The question is which of 9 crystals of space group Fm-3m that contain oxygen reaches a refractive index of 2.001, within 0.005. We answer it by calculating one candidate after the other with r2SCAN+D3(BJ)-ATM in the unnamed plane-wave code. Earlier calculations have already provided the minimum direct gap for all candidates. They are collected in the following table.

<table>
<tr><th>candidate</th><th>minimum direct gap (eV)</th></tr>
<tr><td>K2TaNbO6</td><td>2.256</td></tr>
<tr><td>Sr2NbAlO6</td><td>3.508</td></tr>
<tr><td>Sr2HfSnO6</td><td>4.927</td></tr>
<tr><td>Sr2ScNbO6</td><td>3.286</td></tr>
<tr><td>Sr2TaAlO6</td><td>4.194</td></tr>
<tr><td>Sr2HfGeO6</td><td>5.393</td></tr>
<tr><td>Sr2LaNbO6</td><td>3.637</td></tr>
<tr><td>Sr2NbInO6</td><td>4.215</td></tr>
<tr><td>Ba2TaAlO6</td><td>4.147</td></tr>
</table>

We let earlier results for crystals of space group Fm-3m that contain oxygen guide the choice. In those, a larger minimum direct gap mostly came with a lower refractive index.

First we calculate Sr2NbAlO6 and find 2.059. The value lies above the target. Moving to a larger minimum direct gap, we calculate Sr2TaAlO6, whose minimum direct gap is 4.194 eV, and get 2.004. That is close enough to the target of 2.001, so this crystal is our answer.